**Searching among crystals of space group P-3m1 for a prescribed mean nearest-neighbour distance**

Which of 12 crystals of space group P-3m1 attains a mean nearest-neighbour distance of 2.662 Å, within a tolerance of 0.030 Å? Candidates are calculated in turn, at the PBEsol level in the unnamed code.

The candidates, together with their mean atomic mass, already known, are set out below.

```
candidate   mean atomic mass (u)
Hf2TaC3                     95.7
Cs5RbI6                    126.0
Ni5CuSn6                    89.1
HfNbC2                      73.9
InAlN2                      42.5
Mg2NbO3                     31.6
CrAg2O2                     59.9
TlIr2Si2                   129.0
ZnFe2HgSb4                 108.1
Ti3C2                       33.5
ZrTi2C3                     37.2
HfTiO4                      48.4
```

Earlier results for crystals of space group P-3m1 show that those with a higher mean atomic mass mostly have a larger mean nearest-neighbour distance, and this guides the choice of candidate.

1. For HfNbC2, the first crystal calculated, the mean nearest-neighbour distance is 2.295 Å.
2. Being too low, the result points towards a higher mean atomic mass. The choice falls on ZnFe2HgSb4 (108.1 u), which gives 2.608 Å.
3. This is too low, so a crystal with a higher mean atomic mass is taken next: Cs5RbI6, whose mean atomic mass is 126.0 u. It gives 3.780 Å.

The results so far, read alongside the rule that has steered the search, suggest that the desired crystal should have a mean atomic mass between 108.1 u and 126.0 u. No untried candidate lies in this interval, so the search ends here after three runs, the closest result having been 2.608 Å, for ZnFe2HgSb4.